The aim here is to find the share of Pb replaced by Sn that gives PbO2 (rutile) a maximum zone-centre vibration frequency of 644.79 cm⁻¹, within 6.00 cm⁻¹. I ran the calculations with PBEsol in VASP. The settings are limited to 0, 25, 75 and 100 %, so any run has to use one of them.

I started at 0 %, which gave 615.67 cm⁻¹. The first run, made at the limit of the available settings, produced a value that was too low. All remaining candidates therefore lay on one side of it, and of these I took 75 %, which gave 705.43 cm⁻¹. Drawing a straight line through the last two results, I expected the target near 24 %. The closest setting I could use was 25 %, which gave 647.09 cm⁻¹. Since this lies within the tolerance, no further runs were needed. The search took three runs in total.

I collect all the runs from this section in the following table, in the order in which they were made.

| share replaced (%) | max. vibration at Γ (cm⁻¹) |
|---|---|
| 0 | 615.67 |
| 75 | 705.43 |
| 25 | 647.09 |